For HgSiN2 (P3m1), the pressure was varied to bring the volume per atom to 11.966 Å³, within 0.040 Å³. Each run was a PBE calculation in VASP 6.6.1. For this question, the available settings were 0, 2.5, 5, 7.5 and 10 GPa, and each run used one of these values.

The search began at 0 GPa, with a result of 12.742 Å³. At this point the value was too high. From physics, pressure lowers the volume per atom. Following this, 5 GPa was run next and gave 12.313 Å³.

From a straight line through the two most recent runs, the target lay at about 9.0 GPa. The next run was made at 10 GPa, the nearest available setting, and gave 11.956 Å³. As this was close enough to 11.966 Å³, the search was finished.

All the runs described above are listed in the table below, in the order in which they were carried out.

\begin{tabular}{lr}
\hline
pressure (GPa) & volume per atom (Å³) \\
\hline
0 & 12.742 \\
5 & 12.313 \\
10 & 11.956 \\
\hline
\end{tabular}